## A prescribed volume per atom for AlGa3PN3 (Cm) and the strain along [001] under uniaxial stress required to reach it

The strain along [001] under uniaxial stress at which the volume per atom of AlGa3PN3 (Cm) attains 13.110 Å³, to within 0.010 Å³, is to be determined. For this purpose, calculations are carried out with PET-MAD-S 1.6 using UPET 0.3.1. The settings open to calculation are restricted to -3, -2, -1 and 0 %.

At 0 %, the first run yields 13.136 Å³.
The value obtained so far is too high. Since stretching a crystal usually gives it more volume, the next run is made at -2 %, which gives 13.013 Å³.
As the target lies between the results for -2 % and 0 %, the setting -1 % is taken in between, where 13.077 Å³ is obtained.
Neither -1 % nor 0 % gives a result within the tolerance, even though these two neighbouring settings bracket the target of 13.110 Å³. The closer of the two is 0 %, with 13.136 Å³. By linear interpolation, the target would be met at about -0.4 %.